To find the biaxial strain in the (100) plane at which the minimum direct gap of BaTiO3 (Amm2) comes to 2.49 eV, give or take 0.04 eV, I did a series of PBE runs in FLEUR MaX-R8.1. Runs are possible at -2.4, -1.2, 0, +1.2 and +2.4 % and at no other settings.

I started at +2.4 %, which gives 3.26 eV.

Since the starting setting was already an extreme one and the result was too high, I could only move in one direction. The next run, with +1.2 %, gives 3.12 eV.

Not far enough yet, so the next run is further along at −1.2 %, which gives 2.69 eV.

By a straight line through the two latest results the target lies at about −2.3 %. At −2.4 %, the closest available, I get 2.46 eV.

That is within the tolerance, so the search ends here.